# Searching crystals of space group Pmmm for a target formation energy

This search looks for a formation energy of -1.26 eV/atom, within 0.04 eV/atom, among 9 crystals of space group Pmmm. Each candidate is calculated in turn with MACE-MPA-0 in MACE 0.3.16. Earlier calculations give the mean nearest-neighbour distance of each candidate, as listed below.

| candidate | mean nearest-neighbour distance (Å) |
|---|---|
| Ti4TaNbAl9Mo | 2.7818 |
| Al7Rh | 2.6932 |
| HfTi2TaSi4 | 2.5997 |
| ZrSiO4 | 1.9032 |
| ZrTaV2Si4 | 2.5591 |
| TiCoPtRu | 2.6612 |
| Al7Co | 2.6496 |
| TiNb7N8 | 2.1827 |
| CaCuSO | 2.2701 |

Among crystals of space group Pmmm, those with a larger mean nearest-neighbour distance mostly have a higher formation energy, according to earlier results. The search uses this trend.

TiCoPtRu is calculated first. The result is -0.49 eV/atom. This exceeds the target. The next candidate has a smaller mean nearest-neighbour distance. We choose CaCuSO, with 2.2701 Å, which yields -1.28 eV/atom. The target, -1.26 eV/atom, is thus met by this crystal. In total the search took two runs.